Goal: find, among 11 crystals that contain magnesium, a crystal whose density is within 0.200 g/cm³ of 5.402 g/cm³. The density of each candidate is calculated separately with PET-MAD-S 1.6 in UPET. Already available is the mean atomic mass of every candidate, as shown below.

```
candidate      structure  mean atomic mass (u)
Mg2Zn2TeSeS2          P1                 56.26
Mg3NF3             Pm-3m                 20.56
Mg2TeS              P3m1                 52.07
MgHg2O3            P-3m1                 78.91
Mg2Sn2Te3S          Pmmm                 87.61
Mg2AlIn             P2/m                 47.60
MgCd2Te2S           Imm2                 89.40
Mg3Al2O6             R3m                 20.26
Sr2MgWO6           Fm-3m                 47.94
Ba3Mg2Hf3Sb10       Amm2                122.98
MgCd                Amm2                 68.36
```

The search draws on a trend seen earlier for crystals that contain magnesium: a higher mean atomic mass mostly comes with a higher density. We start with Mg3NF3: 3.208 g/cm³. To bring the value up, Mg2TeS is chosen for its higher mean atomic mass of 52.07 u. It yields 3.112 g/cm³. Against expectation, Mg2TeS moves the result away from the target. The mean atomic mass is therefore not the only factor, and further candidates follow. Since the value is below the target, the next candidate has a higher mean atomic mass: Mg2Sn2Te3S at 87.61 u, giving 5.297 g/cm³. This crystal fits the requirement within the tolerance, which completes the search after three runs.